We want to find, among 12 crystals that contain strontium, a crystal whose volume per atom is 34.9 Å³, allowing 0.7 Å³. The volume per atom is calculated for one candidate after another with rev-vdW-DF2 in Quantum ESPRESSO.

The table below lists the known mean atomic mass of each candidate.

| candidate | structure | mean atomic mass (u) |
|---|---|---|
| SrPbBr4 | P4/nmm | 102 |
| SrGeS2 | Pmc2_1 | 56 |
| SrPbH4 | P4/nmm | 50 |
| SrCaBr4 | P4/nmm | 75 |
| SrPbF4 | P4/nmm | 62 |
| Na4SrTe2F2 | P4/mmm | 53 |
| SrPbSbI | R3m | 136 |
| SrAl2Si2 | P-3m1 | 40 |
| Sr2Bi2Se5 | P-3m1 | 110 |
| SrPbCl4 | P4/nmm | 73 |
| SrSi2Pb2 | P-3m1 | 112 |
| SrPbAsI | R3m | 124 |

In earlier results for crystals that contain strontium, the mean atomic mass and the volume per atom mostly rise together: a higher mean atomic mass tends to come with a larger volume per atom. This informs which candidate we take. The first candidate is SrPbH4, and its volume per atom comes out as 14.8 Å³. That is too low, so we turn to a crystal with a higher mean atomic mass: SrPbSbI, whose mean atomic mass is 136 u. It gives 38.2 Å³. Treating the last two results as lying on a straight line, we expect the target near a mean atomic mass of 124 u. We take SrPbAsI, whose mean atomic mass of 124 u is closest, and get 34.6 Å³. This crystal satisfies the requirement, and we can stop after three runs.